For Mg3Cd2O5 (I4/mmm), we search for the biaxial strain in the (100) plane that gives a mean nearest-neighbour distance of 2.1470 Å, with a tolerance of 0.0020 Å. The calculations use PBEsol in VASP. The available settings are -1.2, 0, +1.2 and +2.4 %. Nothing in between can be computed.

Our starting point is 0 %, with a result of 2.1604 Å. We know that stretching a crystal usually moves its atoms apart. With the current value too high, that points towards -1.2 %, and the run there gives 2.1461 Å. This is within the tolerance of the target, so the search stops here.